Screening crystals of space group Cmc2_1 for a target band gap

Target: a band gap of 3.318 eV, within 0.100 eV, among 12 crystals of space group Cmc2_1. Candidates are run one by one with r2SCAN in GPAW. The structures used here were relaxed with PBEsol in advance. The mean atomic mass of each candidate is already known:

```
candidate   mean atomic mass (u)
Ti2N2O                        28
Na2Se3                        57
Na2GeO3                       28
Ba2InSbSe5                   101
Ge2N2O                        38
Al4CO4                        20
ZnCd2S3                       64
Li2SnO3                       30
Li2GeO3                       22
Li2PbO3                       45
Al3SbAs2                      59
Ba2InSbTe5                   128
```

Among crystals of space group Cmc2_1, a higher mean atomic mass has mostly gone with a smaller band gap in earlier results, and the choice follows this. First: Al3SbAs2, with a band gap of 1.812 eV. To bring the value up, Li2GeO3 follows, whose mean atomic mass of 22 u is lower. Result: 4.386 eV. A straight line through the last two results puts the target at a mean atomic mass of about 37 u. Of those left, Ge2N2O comes nearest (38 u) and gives 3.367 eV. With this result the search is complete: this crystal meets 3.318 eV.